**Finding the biaxial strain in the (010) plane at which Sb2Se3 (Pnma) reaches a target minimum direct gap**

For Sb2Se3 (Pnma), which biaxial strain in the (010) plane brings the minimum direct gap to 1.145 eV, within 0.006 eV? We calculate it with sX-LDA, using VASP 6.6.1. The crystal structures were relaxed beforehand with HSE06+D3, a different method from the one used here. Only -3, -2, -1 and 0 % are possible settings for a run here.

We start at 0 % and get 1.190 eV. The first run used an end of the available range and gave a value above the target. Only settings on one side remain, so -1 % is run next. It gives 1.143 eV. That is within the tolerance, so the search stops here.